Using SevenNet-0 in SevenNet, runs at several settings of pressure are made until the lattice parameter b of ZrHf2TiO8 (Pmm2) lies within 0.004 Å of 3.549 Å. The setting must be one of 0, 5, 10 and 15 GPa, as no other runs are possible.

A first calculation at 0 GPa yields 3.563 Å.

So far the result is too high, and pressure usually shortens the lattice parameters. This points to 5 GPa as the next setting. It gives 3.541 Å. Final answer: none of the settings works. The results for 0 GPa and 5 GPa, two neighbouring settings, bracket the target of 3.549 Å, but both lie outside the tolerance. The best is 5 GPa, with 3.541 Å. Linear interpolation reaches the target at roughly 3.2 GPa.